Which of these 13 crystals that contain oxygen has a longitudinal speed of sound of 4.24 km/s, within 0.10 km/s? We calculate the longitudinal speed of sound one candidate at a time with SevenNet-l3i5 in SevenNet. The table below collects the volume per atom of each candidate, taken from earlier calculations.

| candidate | structure | volume per atom (Å³) |
|---|---|---|
| SrCaZr2O6 | Pmm2 | 14.87 |
| HfGeO4 | Pc | 10.73 |
| BaZr2SnO6 | Pmm2 | 15.35 |
| MgCdW2O8 | P2 | 12.37 |
| Ge2OF5 | C2/m | 11.97 |
| Sr2AgAuO4 | C2/m | 16.30 |
| BaSnO3 | cubic perovskite | 14.69 |
| Lu2ScAlO6 | R3 | 11.86 |
| Zr3Hf3O2 | P321 | 17.93 |
| Ca4ZnO5 | R-3m | 13.28 |
| Mg5Zn2O7 | R-3m | 9.80 |
| HfSi2SnO8 | P2_1 | 20.54 |
| Zn4CdCuO6 | Cm | 13.04 |

Among crystals that contain oxygen, a larger volume per atom has mostly gone with a lower longitudinal speed of sound in earlier results, so that is our guide here. We began with Mg5Zn2O7, whose longitudinal speed of sound comes out at 7.62 km/s. That is too high, so we moved to a crystal with a larger volume per atom: Sr2AgAuO4, at 16.30 Å³. It gives 4.05 km/s. Drawing a straight line through the two latest results, the target should sit at a volume per atom of roughly 15.95 Å³. Among those left, BaZr2SnO6 is nearest at 15.35 Å³. Its result is 5.59 km/s. We are stopping the search at this point. Based on what we have computed and on the rule we followed, the wanted volume per atom lies somewhere between 15.35 Å³ and 16.30 Å³. None of the candidates still untried sits in that interval. For the record, Sr2AgAuO4's value of 4.05 km/s was the closest we got.